The task is to find the pressure at which CdH6C2 (P2_1/c) has a density of 3.108 g/cm³. A deviation of 0.040 g/cm³ is allowed. Each run uses rVV10 in the unnamed plane-wave code. Settings in between cannot be run. The allowed settings are 0, 2, 4 and 6 GPa.

The first run is at 0 GPa. It gives 2.549 g/cm³. Our value is too low. It is known that pressure raises the density. This points to 4 GPa as the next setting. With 4 GPa, the value is 3.119 g/cm³.

The value lies within the tolerance. We stop after two runs. Interpolation gives a finer answer. Exactly 3.108 g/cm³ would need about 3.92 GPa.